We require the pressure that brings the lattice parameter c of NbWO4 (Cmmm) to 2.784 Å (tolerance 0.001 Å). Runs were made with GPAW 26.7.0 at the PBE level. Only the settings 0, 2, 4 and 6 GPa are available for calculation.

The first run, at 0 GPa, gives 2.794 Å. Because pressure usually shortens the lattice parameters, a value that is too high points towards 4 GPa. That setting is run next and yields 2.776 Å. On a linear estimate the target lies at roughly 2.2 GPa, so the next run was at 2 GPa. It gives 2.784 Å. This is within tolerance of the target, so the search ends after three runs.